Search over pressure for a given lattice parameter a of NiPtSiGe (Pm)

Using UPET 0.3.1 with PET-OMat-S, a series of runs is made to locate the pressure at which the lattice parameter a of NiPtSiGe (Pm) matches 5.407 Å to within 0.006 Å. The available runs are restricted to 0, 5, 10 and 15 GPa.

Starting at 0 GPa yields 5.452 Å.

The value so far is too high. Since pressure usually shortens the lattice parameters, the next setting lies on the side this indicates, and 5 GPa gives 5.409 Å. The result is within tolerance, which concludes the search.